A crystal with a chosen effective electron mass among crystals of three elements

I looked for a crystal with an effective electron mass of 2.218 mₑ, within 0.030 mₑ, among 13 crystals of three elements, working through them one at a time with GLLB-SC in GPAW. The crystal structures themselves had been relaxed beforehand with PBEsol. Earlier calculations give the minimum direct gap for every candidate, and I have collected these in the following table.

```
candidate                  minimum direct gap (eV)
ZrSi2O6 (C222)                               9.145
Ru3OsP8 (C2/m)                               1.494
SrTiO3 (P4mm)                                4.324
ZnHgS2 (P3m1)                                1.353
PbSb2O6 (P-31m)                              3.775
GeSnO4 (I4_1/a)                              3.257
Si3GeO8 (P2/m)                               6.371
ZnSnP2 (I-42d)                               1.675
LiGaO2 (Pna2_1)                              6.059
CsCaH3 (cubic perovskite)                    6.455
SiGe5N8 (Pm)                                 4.155
YTaO4 (P2/c)                                 6.989
SrTiO3 (Amm2)                                4.370
```

The choice was guided by earlier results for crystals of three elements, where those with a larger minimum direct gap mostly also have a larger effective electron mass. The first candidate was SrTiO3 (P4mm), with an effective electron mass of 0.758 mₑ. The value fell short, so I went on to YTaO4, whose minimum direct gap of 6.989 eV is larger. It came out at 2.238 mₑ. That matches 2.218 mₑ, so this crystal is the one the search was after.